### Picking one of the crystals of three elements by its minimum direct gap

Among 13 crystals of three elements, we look for a minimum direct gap of 3.20 eV. Anything within 0.10 eV will do. The minimum direct gap comes from PBE+D4 calculations in CP2K 2026.2, done for one candidate after another. From earlier calculations, we have the following values of formation energy.

```
candidate          formation energy (eV/atom)
BiAsO4 (P2_1/c)                        −1.171
ZnCdTe2 (P3m1)                         −0.375
Al2SeS (P-6m2)                         −0.815
As2Te2Se (R-3m)                        −0.079
La2Se2S (P-6m2)                        −1.793
MgZnSe2 (Cm)                           −0.920
KBrO3 (R3m)                            −0.589
Al2AsP (Cm)                            −0.510
Sr2HN (R-3m)                           −0.709
Al2SbAs (P-4m2)                        −0.237
ZnSiN2 (R3m)                           −0.634
Al3AsP2 (Imm2)                         −0.550
AlGa2Sb3 (P6_3mc)                      −0.091
```

For crystals of three elements, past results show a trend. When the formation energy is higher, the minimum direct gap is mostly smaller. We let this guide the search.

Candidate one is ZnSiN2, with a result of 0.92 eV. With the result below the target, the search moved to BiAsO4, whose formation energy is lower at −1.171 eV/atom, and obtained 3.17 eV. We have found the crystal we were looking for. The search is over.